Sought is the strain along [0001] under uniaxial stress that brings the volume per atom of Ta6CN2 (P312) to 13.25 Å³, to within 0.01 Å³, as calculated with PET-OMAD-S in UPET 0.3.1. Runs can be done only at -1.2, 0, +1.2 and +2.4 %.

At +2.4 %, the first run gives 13.37 Å³. Next step: +1.2 %, chosen because the value is too high and stretching a crystal usually gives it more volume. This run gives 13.31 Å³. Drawing a straight line through the last two results puts the target at about 0.0 %, so 0 % is run next and gives 13.25 Å³. The search therefore ends here, after three runs, with a result close enough to 13.25 Å³.